Matching a required estimated Vickers hardness among crystals of space group P-43m

The search covers 9 crystals of space group P-43m for an estimated Vickers hardness of 6.18 GPa ± 0.30 GPa. Each candidate is calculated separately with WC in SIESTA. The table lists the mean nearest-neighbour distance of every candidate, taken from earlier calculations.

```
candidate,mean nearest-neighbour distance (Å)
Ga4As3P,2.42
GaIn3Sb4,2.75
Si7C,2.13
Ga4Sb3P,2.52
Si5Sn3,2.48
Al3InP4,2.41
Ga3InSb4,2.70
Si7Ge,2.37
SiC7,1.64
```

The choice is guided by earlier results for crystals of space group P-43m: where the mean nearest-neighbour distance is larger, the estimated Vickers hardness is mostly lower.

Si7Ge is calculated first and gives 8.88 GPa. To bring the value down, Ga4As3P (mean nearest-neighbour distance 2.42 Å, so larger) is tried: 6.64 GPa. The value is too high. Si5Sn3, whose mean nearest-neighbour distance is larger at 2.48 Å, gives 6.24 GPa. The target is met within the tolerance, and this crystal ends the search.